Sifting through titanium vacancies in crystals that contain oxygen in pursuit of a given defect formation energy

The task is to find, among 12 titanium vacancies in crystals that contain oxygen, one with a defect formation energy of 12.75 eV, give or take 0.08 eV. Candidates are calculated one by one with MACE-MPA-0+D3(BJ) in MACE 0.3.16. Previous calculations supply the maximum shift of a host atom of all the candidates, gathered in the table below.

```
candidate	crystal structure	defect	max. shift of a host atom (Å)
Sr3Ti2O7	I4/mmm	Ti vacancy, cell of 23 atoms	0.159
KLaTi2O6	Amm2	Ti vacancy, cell of 39 atoms	0.319
BaSrTi2O6	R3m	Ti vacancy (site 2 of 2), cell of 29 atoms	0.742
HfTi3O8	P2/m	Ti vacancy (site 1 of 2), cell of 23 atoms	0.900
ZrTi3O8	Cmmm	Ti vacancy (site 2 of 2), cell of 23 atoms	0.248
ZrHfTi2O8	Cm	Ti vacancy (site 1 of 2), cell of 35 atoms	0.373
SrTiO3	Amm2	Ti vacancy, cell of 29 atoms	0.202
Ba2ZrTiO6	Fm-3m	Ti vacancy, cell of 39 atoms	0.086
BaTiO3	Amm2	Ti vacancy, cell of 29 atoms	0.323
BaSr2Ti3O9	P-3m1	Ti vacancy (site 1 of 2), cell of 29 atoms	0.126
TiO2	C2/m	Ti vacancy (6-fold site), cell of 35 atoms	0.598
MgTi2CdO6	R3	Ti vacancy (site 2 of 2), cell of 39 atoms	0.315
```

Previous results for titanium vacancies in crystals that contain oxygen suggest a useful rule: where the maximum shift of a host atom is larger, the defect formation energy is mostly lower. The search makes use of this.

Beginning with the Ti vacancy in SrTiO3, we obtain a defect formation energy of 14.81 eV.

To bring the value down, the next choice has a larger maximum shift of a host atom: the Ti vacancy in ZrHfTi2O8, at 0.373 Å, giving 14.21 eV.

A straight line through the last two points suggests a maximum shift of a host atom near 0.789 Å. Of those left, the Ti vacancy in BaSrTi2O6 (0.742 Å) comes closest, and yields 12.73 eV.

That settles it: this is the crystal that meets the target of 12.75 eV.